Task: find the pressure at which TiO2 (P4_2/nmc) has a volume per atom of 9.419 Å³, give or take 0.040 Å³. Each run uses PBEsol in Quantum ESPRESSO. Bear in mind that the runs are limited to 0, 4, 8 and 16 GPa.

The first run is at 0 GPa. It gives 9.674 Å³. The current value is too high. It is known that pressure lowers the volume per atom. This points towards 8 GPa, which gives 9.242 Å³. A linear estimate from the last two points puts the target near 4.7 GPa. We run at 4 GPa, the closest setting on offer, and get 9.438 Å³. The result falls within the tolerance. No further runs are needed.

For reference, the runs are set out below in the order in which they were done.

```
pressure (GPa)  volume per atom (Å³)
0                              9.674
8                              9.242
4                              9.438
```